I looked for the thickness of a film with (10-10) faces that gives AlN (wurtzite) a minimum direct gap of 2.87 eV, allowing 0.01 eV either way. The calculations use PBE in GPAW. The crystal structures were relaxed beforehand with PBEsol, not with the method used here. The available runs cover 8.1, 10.8, 13.5 and 16.2 Å and nothing in between.

At 10.8 Å the result is 2.79 eV. Since the result is too low and one point gives no direction, I add a run at 13.5 Å. It gives 2.87 eV. This lies close enough to the target of 2.87 eV, and I stopped after two runs.